## Screening films that contain caesium for a specified ionisation energy

The search covers 12 films that contain caesium, of which one with an ionisation energy of 4.89 eV, to within 0.10 eV, is required. Each candidate is calculated individually with HSE06@PBE in GPAW. Prior to these calculations, all structures were relaxed with PBE. For each candidate, the band gap has been determined in earlier calculations. These values are collected below.

| candidate | crystal structure | film | band gap (eV) |
|---|---|---|---|
| CsClO3(100) | Pmn2_1 | 9.8 Å | 6.5 |
| CsKBr2(11-20) | R-3m | 9.9 Å | 4.9 |
| Cs2C2SN2O(100) | – | 8 Å, O at the surface | 5.2 |
| CsKO(11-20) | – | 8 Å, K at the surface | 1.7 |
| Cs3RbNa2Au6Se6(010) | – | 11 Å, Na at the surface | 2.3 |
| CsCSN(100) | – | 8 Å, S at the surface | 5.0 |
| Cs2PtBr6(110) | – | 8 Å, Br at the surface | 2.7 |
| Cs2SnI4Br2(101) | I4/mmm | 20.5 Å | 1.3 |
| CsAu(110) | CsCl type | 9.3 Å | 1.7 |
| Cs2PbCl6(111) | Fm-3m | 12.5 Å | 2.7 |
| Cs2BrCl(10-10) | R-3m | 7.4 Å | 4.7 |
| CsBSe3(001) | P2_1/c | 12.2 Å | 2.5 |

The choice is guided by a trend in earlier results for films that contain caesium: those with a larger band gap mostly show a higher ionisation energy.

The first candidate is CsBSe3(001), for which the ionisation energy comes out as 5.12 eV.

This result is too high, so a crystal with a smaller band gap is taken next: CsKO(11-20), with a band gap of 1.7 eV. It gives 3.00 eV.

On a linear estimate, the target should be met at a band gap near 2.4 eV. Cs3RbNa2Au6Se6(010), with a band gap of 2.3 eV, is the nearest of the remaining crystals and gives 4.88 eV.

Accordingly, this is the crystal that was looked for, and no further candidates need be examined.